## Lattice parameter c of BeAl (WC type) as a function of pressure

At what pressure is the lattice parameter c of BeAl (WC type) equal to 3.82 Å, within 0.01 Å? SevenNet-0 calculations in SevenNet give the answer. The search is limited to 0, 4, 8, 12 and 16 GPa, as runs at other settings are not possible.

First run: 0 GPa, result 3.87 Å. The current value is too high. It is known that pressure usually shortens the lattice parameters. This points to 4 GPa, and the run there gives 3.86 Å. The last two results, joined by a straight line, hit the target at about 20.0 GPa. A run at 16 GPa, the nearest setting, gives 3.80 Å. By a straight line through the last two points, the target lies at about 12.0 GPa. 12 GPa is the nearest setting and gives 3.82 Å. Close enough to the target. Search finished after four runs.